To find a band gap of 2.90 eV within 0.20 eV among 11 crystals that contain silicon, we calculated the candidates one at a time with PBEsol+D3(BJ) in GPAW 26.7.0. From earlier calculations, the candidates have the following values of mean nearest-neighbour distance:

| candidate | structure | mean nearest-neighbour distance (Å) |
|---|---|---|
| SnGeSiC | Pmn2_1 | 2.0689 |
| SiC | NiAs type | 2.0190 |
| CeCu2Si2 | I4/mmm | 2.4795 |
| SiC | zinc blende | 1.8803 |
| ZnSiAsP | P3m1 | 2.2680 |
| MgSiP2 | I-42d | 2.3050 |
| AlInSi | half-Heusler | 2.7227 |
| SiGeO4 | I4_1md | 1.7919 |
| Mg2SiO4 | spinel | 1.7817 |
| Si3Sn2C | P321 | 2.0569 |
| SiO2 | rutile | 1.7699 |

In earlier results for crystals that contain silicon, the ones with a larger mean nearest-neighbour distance have mostly had a smaller band gap. We use this to pick the next candidate.

Starting with MgSiP2, we get 1.03 eV. The result is below the target, so the next candidate should have a smaller mean nearest-neighbour distance. SiC (NiAs type), with 2.0190 Å, comes out at 0.00 eV. With SiC (NiAs type), the result moved away from the target instead of toward it. The mean nearest-neighbour distance isn't all that counts, so we go on with the search. Since that is too low, we pick SiO2, whose mean nearest-neighbour distance is smaller at 1.7699 Å. Its result is 5.36 eV. A linear estimate from the last two results points to a mean nearest-neighbour distance of about 1.8842 Å. The closest remaining candidate is SiC (zinc blende), at 1.8803 Å, and it gives 1.23 eV. Going by a linear estimate through the last two results, the target needs a mean nearest-neighbour distance of about 1.8357 Å. Next is SiGeO4, closest at 1.7919 Å, which gives 3.02 eV. This is the crystal the search was after, found after five runs.